We want a crystal with a formation energy of −0.23 eV/atom, to within 0.04 eV/atom, from a list of 10 crystals that contain zinc. The calculations, with PBE in GPAW 26.7.0, go one candidate at a time.

Earlier calculations already provide the mean nearest-neighbour distance of each candidate, as listed below.

| candidate | mean nearest-neighbour distance (Å) |
|---|---|
| ZnInNiAs (P3m1) | 2.49 |
| Zn5HgTe3S3 (P3m1) | 2.49 |
| MnZnAl9W (P-6m2) | 2.64 |
| ZnCdHg4Te6 (C2) | 2.73 |
| MgZnO2 (R3m) | 1.99 |
| ZnNiO2 (R-3m) | 2.13 |
| ZnCoNiSn (P4mm) | 2.60 |
| ZnCuO2 (P3m1) | 1.97 |
| HfZn5Ni (P4/mmm) | 2.56 |
| Mn2ZnPd (P4/mmm) | 2.66 |

Previous results for crystals that contain zinc point to a pattern. Those with a larger mean nearest-neighbour distance tend to have a higher formation energy, and this pattern steers the search.

First in line is MnZnAl9W, with a result of 0.00 eV/atom. This is too high, so the next candidate should have a smaller mean nearest-neighbour distance: HfZn5Ni, with 2.56 Å. It gives −0.19 eV/atom. That result lies within the tolerance, which makes this crystal the one being sought. The search ends after two runs.